The target is a work function of 4.454 eV, within 0.030 eV, among 13 films that contain germanium. Each candidate's work function is calculated in turn with PBEsol in GPAW.

Earlier calculations already give the mean nearest-neighbour distance of every candidate. They are listed below.

```
candidate       crystal structure    film  mean nearest-neighbour distance (Å)
Ni2SiGe(010)               Pmc2_1  11.3 Å                                2.283
Fe3Ge(0001)              P6_3/mmc   6.2 Å                                2.485
WMoSi3Ge(110)                P4mm   6.8 Å                                2.538
Mn2SiGe(100)                 P2_1   9.1 Å                                2.353
Si2Ge2SnC(100)              I-4m2   5.5 Å                                2.229
ZrSiGe(110)                  F222   4.4 Å                                2.541
W3Si5Ge(100)                 Fmm2   9.1 Å                                2.525
Si3Ge2C(100)                I-4m2   9.1 Å                                2.146
YAl2Ge2(11-20)              P-3m1   6.4 Å                                2.615
TiSiGe(010)                  Fdd2   8.6 Å                                2.571
Ge3C(11-20)                 P-6m2   3.6 Å                                2.055
ScTaGe4(110)                 F222   8.8 Å                                2.573
CoIrGe2(001)                 P2_1   9.6 Å                                2.400
```

Earlier results for films that contain germanium point to a rule that holds for most of them: a larger mean nearest-neighbour distance goes with a smaller work function. The candidates were picked on that basis.

1. First candidate: TiSiGe(010), giving 3.968 eV.
2. Below the target. Ni2SiGe(010) has a smaller mean nearest-neighbour distance, 2.283 Å, and gives 4.453 eV.

The result for Ni2SiGe(010), 4.453 eV, meets the target of 4.454 eV. That took two runs.